Among 8 crystals of space group P-3m1, we seek an effective electron mass of 0.33 mₑ, within 0.01 mₑ. Each trial is one PBE calculation in Elk. The geometries come from an earlier relaxation with another method, PBEsol. Start from band gap, known for each candidate from earlier calculations.

| candidate | band gap (eV) |
|---|---|
| Sc3C2Cl | 0.43 |
| CaCd2As2 | 0.35 |
| Li2ZrN2 | 1.75 |
| ScInN2 | 0.73 |
| CaMg2As2 | 1.21 |
| In2O3 | 0.75 |
| Mg3P2 | 1.20 |
| CaZn2As2 | 0.50 |

Earlier results for crystals of space group P-3m1 show that a larger band gap mostly goes with a larger effective electron mass. This guides the choice. We start with In2O3: 0.13 mₑ. To bring the value up, we choose a larger band gap. CaMg2As2 has 1.21 eV and gives 0.37 mₑ. By a straight line through the last two points, the target needs a band gap near 1.13 eV. Mg3P2, with 1.20 eV, is closest among the rest and yields 0.34 mₑ. This is the one looked for. It agrees with 0.33 mₑ within the tolerance.